### Matching a wanted elastic constant C12 among crystals that contain copper

One by one, 10 crystals that contain copper can be calculated with PBEsol in the unnamed code. The question is which of them has an elastic constant C12 of 217.54 GPa, within 4.00 GPa.

The table shows the formation energy for every candidate, taken from earlier calculations.

```
candidate           formation energy (eV/atom)
AlNiCu2 (P4/mmm)                       -0.3023
CoNiCu (P3m1)                           0.0578
Al5CuWMo (P4/mmm)                      -0.1977
Cu2RuMo (P4/mmm)                        0.2799
Ti3Cu2 (I4/mmm)                        -0.0885
CuPd3 (I4/mmm)                         -0.0499
NiCuSn (I4mm)                          -0.0537
La2CuAu (P4/mmm)                       -0.4013
MgCu4P2 (P4_2/mnm)                     -0.2598
Ga2CoCu (Heusler)                      -0.1491
```

A pattern from earlier results for crystals that contain copper helps here: those whose formation energy is higher mostly have an elastic constant C12 that is higher.

We begin with CoNiCu. Its elastic constant C12 comes out as 148.91 GPa. The value falls short, which calls for a higher formation energy. Next comes Cu2RuMo, with 0.2799 eV/atom, and it yields 219.70 GPa. That matches the target of 217.54 GPa within the tolerance, so the search ends with this crystal.